Using LAMMPS 22 Jul 2025 with Stillinger-Weber, I searched for the biaxial strain in the (110) plane at which the density of HgTe (zinc blende) comes to 8.33 g/cm³, within 0.01 g/cm³. The settings we could run are -3, -2, -1 and 0 %. Nothing in between was computed.

The first calculation, at 0 %, gives 8.09 g/cm³. Stretching a crystal usually lowers its density. Given that the value is too low, −1 % is the sensible next setting, and it gives 8.17 g/cm³. A linear estimate gives about −3.0 %. The closest available setting is −3 %, with 8.33 g/cm³. Close enough to the target of 8.33 g/cm³. Done after three runs.

Below is the full list of runs, in the order I made them.

| strain (%) | density (g/cm³) |
|---|---|
| 0 | 8.09 |
| −1 | 8.17 |
| −3 | 8.33 |